Finding the right pressure for a chosen volume per atom in GeBiSbTe4 (I-4m2)

At which pressure does the volume per atom of GeBiSbTe4 (I-4m2) reach 32.72 Å³, to within 0.07 Å³? Calculations with PBE in VASP can answer that. The calculations can only be run at a fixed set of settings: 0, 0.5, 1 and 2 GPa.

A first calculation is made at 0 GPa. It returns 33.17 Å³. It is well established that pressure lowers the volume per atom. Given that the current value is too high, 0.5 GPa is the natural next choice, and it yields 32.76 Å³. This lands close enough to the target of 32.72 Å³, and the search stops there.